Task: find, among 10 crystals that contain silicon, a crystal whose static permittivity is 9.6 (tolerance 0.3). Method: PBE+D3(BJ), program: unnamed code, one candidate per run. The following table lists the band gap of each candidate, known from earlier calculations.

| candidate | band gap (eV) |
|---|---|
| Si2SeS3 (Cm) | 2.289 |
| SiS2 (Ibam) | 2.611 |
| SiSeS (P3m1) | 0.598 |
| Mg2ZnSi3N6 (Cm) | 1.325 |
| SiSnS4 (P-4m2) | 1.223 |
| GeSiC2 (P-6m2) | 1.345 |
| SiSe2 (Ibam) | 1.483 |
| SiC (wurtzite) | 2.268 |
| HfSiO4 (F-43m) | 4.775 |
| SiGeS4 (P-4m2) | 1.384 |

Among crystals that contain silicon, a larger band gap has mostly gone with a lower static permittivity in earlier results. The search uses this as a guide. First candidate: HfSiO4, with 3.9. The last result is too low, so the next candidate has a smaller band gap: SiS2, with 2.611 eV. It gives 5.5. Since the value is below the target, we move to a smaller band gap and take Mg2ZnSi3N6, whose band gap is 1.325 eV. The result is 9.7. This is the crystal that was looked for. The search took three runs.